Among 8 crystals that contain barium, one is sought whose minimum optical phonon frequency equals 118.7 cm⁻¹ within 4.0 cm⁻¹. Each candidate is calculated in turn with LDA in the unnamed plane-wave code.

The table below lists the volume per atom of each candidate, taken from earlier calculations.

\begin{tabular}{lrr}
\hline
candidate & structure & volume per atom (Å³) \\
\hline
BaSiO3 & cubic perovskite & 10.487 \\
Ba2ScHfO6 & Fm-3m & 13.934 \\
BaNbO3 & cubic perovskite & 13.206 \\
BaRuO3 & cubic perovskite & 12.176 \\
BaPbO3 & R3m & 15.223 \\
Ba2ScSnO6 & Fm-3m & 13.745 \\
Ba2ScZrO6 & Fm-3m & 14.068 \\
BaTiO3 & R3m & 12.279 \\
\hline
\end{tabular}

Earlier results for crystals that contain barium indicate that the volume per atom and the minimum optical phonon frequency mostly move in opposite directions. Candidates with a larger volume per atom are therefore expected to have a lower minimum optical phonon frequency.

1. The search begins with BaTiO3, and the calculation gives 159.8 cm⁻¹.
2. Since the result is above the target, a crystal with a larger volume per atom is chosen next. This is Ba2ScSnO6, whose volume per atom is 13.745 Å³, and its result is 89.9 cm⁻¹.
3. A straight line fitted to the previous two results reaches the target at a volume per atom of about 13.141 Å³. Of those not yet calculated, BaNbO3 (13.206 Å³) comes nearest and yields 134.8 cm⁻¹.

The interval from 13.206 Å³ to 13.745 Å³ is where, according to the results and the guiding rule, the volume per atom of the wanted crystal should lie. None of the candidates not yet computed falls inside it, and the search therefore ended without a result. Its closest approach was BaNbO3, at 134.8 cm⁻¹.